Which biaxial strain in the (001) plane gives Al3Cu2Ag (Fmm2) a density of 5.66 g/cm³, within 0.01 g/cm³? Calculations with PET-OMat-S, carried out in UPET 0.3.1, settle this. The accessible settings are limited to -0.8, 0, +0.8 and +1.6 %.

At 0 %, the first calculation gives 5.74 g/cm³. Because stretching a crystal usually lowers its density, the search can respond to a value that is too high in a definite way. It continues with +0.8 %. That run gives 5.70 g/cm³. A straight line through the last two runs reaches the target at about +1.60 %. The nearest available setting is +1.6 %, which gives 5.66 g/cm³. This result is within the tolerance. No further run is needed.

The following table summarizes every run in chronological order.

```
strain (%)  density (g/cm³)
0                      5.74
0.8                    5.70
1.6                    5.66
```